Can one of 9 cadmium-doped crystals that contain phosphorus reach a change in volume per atom of 1.1 %? A match within 0.1 % counts. We test candidates one after another with GFN1-xTB, run in tblite. The distance to the site's neighbours of every candidate is already known from earlier calculations. Here they are.

| candidate | crystal structure | defect | mean distance to neighbours (Å) |
|---|---|---|---|
| GaInP2 | R3m | Cd-doped, cell of 28 atoms | 2.63 |
| AlGaInP3 | P3m1 | Cd-doped, +1% biaxial strain in the (0001) plane, cell of 24 atoms | 2.64 |
| Al2AsP | Cm | Cd-doped, cell of 36 atoms | 2.68 |
| Ga2AsP | R3m | Cd-doped, cell of 28 atoms | 2.66 |
| Al3GaAsP3 | Pmm2 | Cd-doped, cell of 32 atoms | 2.67 |
| GaP | wurtzite | Cd-doped, −0.75% biaxial strain in the (0001) plane, cell of 36 atoms | 2.57 |
| Al2Ga2AsP3 | Fmm2 | Cd-doped, cell of 32 atoms | 2.66 |
| Al4GaP5 | R3m | Cd-doped, cell of 30 atoms | 2.69 |
| AlP | zinc blende | Cd-doped, cell of 32 atoms | 2.70 |

Earlier results give a useful hint, at least for cadmium-doped crystals that contain phosphorus. The distances to the site's neighbours and changes in volume per atom mostly move together. So a candidate with a larger distance to the site's neighbours likely has a larger change in volume per atom. For Cd-doped Al4GaP5, the first candidate, the change in volume per atom is 2.2 %. Too high. Cd-doped GaInP2 has a smaller distance to the site's neighbours, namely 2.63 Å, so it comes next. It gives 0.6 %. A straight line through the last two results puts the target at a distance to the site's neighbours of about 2.65 Å. Of the crystals left, Cd-doped AlGaInP3 comes closest, at 2.64 Å. It gives 1.1 %. The result is within the tolerance of the target value. This crystal is the answer.